For KMgSb (P4/nmm), the thickness of a film with (100) faces is sought at which the electron affinity comes to 2.251 eV (within 0.002 eV). The runs use vdW-DF-cx in SIESTA 5.4.2. The crystal structures were relaxed beforehand with PBE. The accessible settings are limited to 4.8, 9.7, 14.5 and 19.4 Å.

The first run, at 4.8 Å, gives 1.358 eV. With the first run at the edge of the range already too low, the remaining candidates all lie on one side. The next is 14.5 Å, with 2.246 eV. Right direction, too short a step. Going further, to 19.4 Å, gives 2.251 eV. This matches the target of 2.251 eV within the tolerance, so the search ends after three runs.

All runs described above, in the order they were made:

| thickness (Å) | electron affinity (eV) |
|---|---|
| 4.8 | 1.358 |
| 14.5 | 2.246 |
| 19.4 | 2.251 |